At which biaxial strain in the (010) plane does the density of ZrHfN2O (Cm) come to 8.32 g/cm³, within 0.03 g/cm³? The question is addressed by calculations with PBEsol, carried out in VASP. Because the runs were restricted to 0, +1.5, +3 and +4.5 %, intermediate settings are not considered here.

Starting at +1.5 %, the calculation returns 8.67 g/cm³. It is known that stretching a crystal usually lowers its density. With the current value too high, the search therefore continues at +4.5 %, where the result is 8.31 g/cm³. The result is close enough to the target value of 8.32 g/cm³, so the search ends after two runs.